The aim is to find the biaxial strain in the (0001) plane at which GaInN2 (P3m1) has an in-plane stress of -5.2 GPa, to within 0.5 GPa. Each run uses LDA in VASP 6.6.1. Runs can be performed at -1.5, -0.75, +0.75 and +1.5 % and at no other settings.

At +1.5 %, the starting point, the result is 4.5 GPa.

The value so far is too high. Since more stretching needs more tensile stress, the next setting is -0.75 %. It gives -2.5 GPa.

By a linear estimate from the two most recent runs, the target lies at about -1.62 %. At -1.5 %, the nearest available setting, the result is -5.0 GPa.

This is within the tolerance, and the search ends.